Task: find the biaxial strain in the (0001) plane at which the volume per atom of NaNO3 (R-3c) reaches 12.333 Å³, within 0.010 Å³. Calculations use PBEsol in VASP. Only -0.75, 0, +0.75 and +1.5 % are available as settings for the runs.

Run 1 at 0 %: 12.407 Å³.

The result so far is too high, and stretching a crystal usually gives it more volume. On that basis the search continues with -0.75 %, which returns 12.333 Å³.

This agrees with the target within tolerance, which ends the search.